The task is to find the strain along [11-20] under uniaxial stress that brings the volume per atom of SrLi2HfGe2 (P-62m) to 19.671 Å³ within 0.020 Å³. To this end, calculations were performed with PET-MAD-S 1.6+D3(BJ) in UPET 0.3.1. Calculations can be carried out only at the following settings: -3.6, -2.4, -1.2 and 0 %.

The initial run was made at 0 % and produced 19.803 Å³.

Because stretching a crystal usually gives it more volume, a value that is too high indicates which side of the range to pursue. The run at −2.4 % was chosen on that basis and yields 19.537 Å³.

A linear estimate from the last two results places the target at about −1.2 %. The run was made at −1.2 %, the closest setting available, and yielded 19.670 Å³.

This value agrees with the target of 19.671 Å³ within the tolerance, and the search ends here.